The question is simple to state: what pressure gives WSnO5 (Pmn2_1) a minimum direct gap of 1.04 eV, to within 0.01 eV? Calculations with PBEsol in VASP provide the answer. For this question, I am limited to 0, 3, 6 and 9 GPa.

The first run, at 0 GPa, gives 1.14 eV.

At the extreme setting I started from, the result was too high. With just one direction left open, 3 GPa is next, and it gives 1.08 eV.

Fitting a straight line through the two latest runs, I estimate 5.0 GPa. At 6 GPa, the closest setting available, the value is 1.05 eV.

This result lies within the tolerance of the target value, so no further run is needed.